At which share of Ti replaced by Hf does the mean nearest-neighbour distance of Ba2SrTi3O9 (Cmmm) reach 2.1907 Å, within 0.0050 Å? We answer this with MACE-MPA-0 calculations in MACE. The settings you can choose from are 0, 33.3, 66.7 and 100 %, and nothing in between can be run.

The calculation at 33.3 % comes out at 2.1658 Å. Too low so far. Since one run says nothing about the direction, we add a run at 0 %. It gives 2.1591 Å. Going this way made things worse. On the other side, at 100 %, the result is 2.2584 Å.

With the target bracketed by 33.3 % and 100 %, the next setting is 66.7 %. It gives 2.1911 Å. This lies within the tolerance of the target, so no further runs are needed. By interpolation, the setting for exactly 2.1907 Å is about 66.2 %.